**Finding the biaxial strain in the (11-20) plane at which ZrCo2Si6 (P-3m1) reaches a target volume per atom**

To find the biaxial strain in the (11-20) plane that brings the volume per atom of ZrCo2Si6 (P-3m1) to 14.89 Å³ (tolerance 0.03 Å³), we ran a series of PBE calculations in VASP. Only the settings -2, -1, 0, +1 and +2 % are accessible in the present set of runs.

The first run, at −1 %, gives 14.57 Å³.

At this stage the result was too low. It is known that stretching a crystal usually gives it more volume, so 0 % was chosen next, giving 14.73 Å³.

A straight line through the last two runs reaches the target at about +1.0 %. The nearest available setting, +1 %, gives 14.89 Å³.

Since this result is within the tolerance, no further runs were needed. In total, the search took three runs.

All calculations from this search appear in the following table, in the order in which they were run.

```
strain (%)	volume per atom (Å³)
-1	14.57
0	14.73
1	14.89
```